## Finding the biaxial strain in the (010) plane that sets the in-plane stress of FeB (Pnma)

For FeB (Pnma), the biaxial strain in the (010) plane is varied until the in-plane stress lies within 0.8 GPa of -4.5 GPa. The in-plane stress at each setting is calculated with PET-OMat-S in UPET. Runs are available only at -2, -1, +1 and +2 %.

We begin at +1 % and obtain 3.8 GPa. The last result is too high. Given that more stretching needs more tensile stress, the search continues with -1 %. The result there is -4.2 GPa. This is within the tolerance, and the search ends.